At which share of Al replaced by Ga does the density of AlH3 (Fd-3m) reach 1.4 g/cm³, within 0.1 g/cm³? Calculations with AM05 in SIESTA answer this. We can compute the crystal only at 0, 25, 50, 75 and 100 %.

A first calculation at 75 % yields 2.1 g/cm³. We are above the target but cannot yet tell which way to move, so the next run uses 50 % and returns 1.7 g/cm³. Fitting a straight line to the last two runs, we expect the target at about 31 %. The run at 25 %, the nearest setting, returns 1.4 g/cm³. The value falls inside the tolerance around the target, which ends the search after three runs.